The basal-plane product of resistivity and mean free path of NbN (NiAs type) depends on the pressure. Runs with PBE in Quantum ESPRESSO are used to find where it comes to 24.61 ×10⁻¹⁶ Ω m², within 0.09 ×10⁻¹⁶ Ω m². Runs can only be done at 0, 5, 10, 15 and 20 GPa. Nothing in between is available.

We start at 5 GPa and obtain 25.06 ×10⁻¹⁶ Ω m². This is too high, and a single run does not show which way to go. A second run at 0 GPa gives 25.57 ×10⁻¹⁶ Ω m². The linear estimate from the last two runs puts the target near 9.4 GPa. We run at 10 GPa, the closest setting, and obtain 24.60 ×10⁻¹⁶ Ω m². This lies within the tolerance, and the search ends.